For HgSn2Pb2Te5 (P4mm), the aim is a density of 8.84 g/cm³, within 0.03 g/cm³. The question is what pressure gets there, and PBEsol calculations in GPAW answer it. Here the choice is restricted: a run can be set up at 0, 1, 2 and 4 GPa, but nowhere else.

The search opens at 0 GPa, with a result of 8.18 g/cm³. It is well established that pressure raises the density. Given that the current value is too low, 2 GPa is the natural next choice, and it yields 8.51 g/cm³. By a linear estimate from the last two runs, the target lies near 4.0 GPa. The run at 4 GPa, the nearest setting available, gives 8.82 g/cm³. Close enough: the search is complete.